**Search among crystals of space group I-43m for a target formation energy**

Among 16 crystals of space group I-43m, one with a formation energy of −2.086 eV/atom is sought. The tolerance is 0.100 eV/atom. Candidates are calculated one after another with PBE+U in VASP 6.6.1.

Previous calculations provide the volume per atom of all candidates. The table below lists them.

| candidate | volume per atom (Å³) |
|---|---|
| Eu3In4Ir4 | 25.0 |
| Sr4V6WO16 | 19.6 |
| Mn3Cr4O6F6 | 15.7 |
| Eu4DyCd24 | 25.1 |
| Na10EuCd12 | 31.2 |
| Eu4LuHg24 | 27.0 |
| Ni3Sb4O6F6 | 14.5 |
| Cr6Cd4O13 | 16.4 |
| Eu3Ir4Pb4 | 26.1 |
| Mn3Pd4O6F6 | 15.4 |
| Mn4Zn3O6F6 | 14.5 |
| Eu6Ag6As17 | 24.6 |
| GdMg16Ga12 | 20.1 |
| Fe3Bi4O6F6 | 16.2 |
| Mg3Cr4O6F6 | 14.0 |
| Mn3P4O6F6 | 15.2 |

Among crystals of space group I-43m, a larger volume per atom mostly goes with a higher formation energy. The search uses this to pick candidates.

The search starts with Eu4LuHg24. The result is −0.216 eV/atom. The target is lower than this. A smaller volume per atom is needed. Cr6Cd4O13, with 16.4 Å³, yields −1.613 eV/atom. The value is above the target. The next candidate should have a smaller volume per atom. Mg3Cr4O6F6 has 14.0 Å³, and it gives −2.610 eV/atom. The straight line through the last two results points to a volume per atom of about 15.3 Å³. The next candidate is Mn3Pd4O6F6, at 15.4 Å³. Its value is −1.462 eV/atom. This is above the target. The next crystal is Ni3Sb4O6F6, whose volume per atom of 14.5 Å³ is smaller. It gives −2.047 eV/atom. This value is close enough to the target. No further crystal is checked.